# Screening crystals of two elements for a target band gap

Using PBE+D3 in Quantum ESPRESSO, we calculate the band gap of one candidate after another from 8 crystals of two elements until one comes within 0.2 eV of 5.1 eV. All structures had first been relaxed with PBE, and the calculations were then done on them.

As a guide, the table below shows the mean atomic mass of each candidate, known beforehand.

| candidate | structure | mean atomic mass (u) |
|---|---|---|
| NaS | P-62m | 27.5 |
| GeO2 | P3_221 | 34.9 |
| NaCl | rock salt | 29.2 |
| BN | wurtzite | 12.4 |
| LiAu | P2/m | 102.0 |
| ZnO | wurtzite | 40.7 |
| K2Te | antifluorite | 68.6 |
| In2O3 | P6/mmm | 55.5 |

Since earlier results for crystals of two elements show the band gap mostly to be smaller when the mean atomic mass is higher, the candidates are chosen with this in mind. Starting with ZnO, we obtain a band gap of 0.8 eV. As the result lies below the target, the next choice is BN, with a lower mean atomic mass of 12.4 u. It gives 5.2 eV. This is the crystal that was sought, so the search stops after two runs.